Screening of films that contain tellurium by electron affinity

Which of 10 films that contain tellurium has an electron affinity of 3.07 eV, within 0.03 eV? The electron affinity is calculated for one candidate at a time, with HSE06@PBE in GPAW. Relaxation of the crystal structures had been carried out with PBEsol in advance.

For each candidate, the band gap had already been calculated. These values are collected in the table below.

```
candidate           crystal structure                     film  band gap (eV)
MgZnHgTe3(100)                   Imm2                    8.9 Å          2.077
Na3PTeS3(001)                       –  14 Å, Te at the surface          2.567
Ge2BiSbTe5(010)                    Cm                   12.1 Å          1.018
Cd3TeSeS(010)                      Cm                    8.7 Å          2.286
Zn6Te5Se(100)                      C2                   19.1 Å          2.317
MgZnTe2(11-20)                    R3m                    8.8 Å          2.905
GeSnTe2(010)                       Cm                    8.6 Å          0.809
Zn2TeS(11-20)                     R3m                    6.1 Å          2.579
ZnTe(11-20)                  wurtzite                    8.5 Å          2.971
Zn2Cd2Te3Se(11-20)                  –   9 Å, Se at the surface          2.194
```

Earlier results for films that contain tellurium show that those with a larger band gap mostly have a smaller electron affinity. This was used to guide the choice of candidates. The calculation for the first candidate, MgZnHgTe3(100), yields 3.59 eV. A crystal with a larger band gap is required, as the last value is too high. ZnTe(11-20), whose band gap is 2.971 eV, yields 2.85 eV. The straight line through the two latest results indicates a band gap of about 2.705 eV. Among those left, Zn2TeS(11-20), at 2.579 eV, is nearest. It yields 3.49 eV. A straight line through the last two results puts the target at a band gap of about 2.836 eV. Of the remaining candidates, MgZnTe2(11-20) comes closest with 2.905 eV, and it gives 3.09 eV. The target of 3.07 eV is matched within the tolerance by this crystal, and the search was closed after four runs.